## Searching among crystals that contain phosphorus for a given minimum direct gap

This search looked for a crystal among 9 crystals that contain phosphorus with a minimum direct gap of 2.31 eV, within 0.08 eV. The minimum direct gap was computed one candidate at a time, with evGW0@PBEsol in VASP 6.6.1. All crystals had first been relaxed with r2SCAN, and these structures were then used for the calculations.

The mean atomic mass of each candidate was already known and is listed in the following table.

| candidate | mean atomic mass (u) |
|---|---|
| B5As4P (R3m) | 38.5 |
| BP (R-3m) | 20.9 |
| GaP (wurtzite) | 50.3 |
| AlGaIn2P4 (R3m) | 56.3 |
| Ga7As3P4 (R3m) | 59.8 |
| BP (zinc blende) | 20.9 |
| AlGa2As2P (Imm2) | 57.9 |
| BP (wurtzite) | 20.9 |
| Ga2BAs2P (Imm2) | 55.2 |

The choice was guided by earlier results for crystals that contain phosphorus, in which a higher mean atomic mass was mostly found together with a smaller minimum direct gap. The search began with B5As4P. Its minimum direct gap came out as 3.34 eV. This was too high, so a crystal with a higher mean atomic mass was chosen next: Ga2BAs2P, whose mean atomic mass was 55.2 u. It gave 1.33 eV. A linear estimate based on the last two results gave a mean atomic mass of about 47.1 u. The closest remaining candidate, GaP at 50.3 u, gave 2.27 eV. This crystal was therefore the one sought, found after three runs.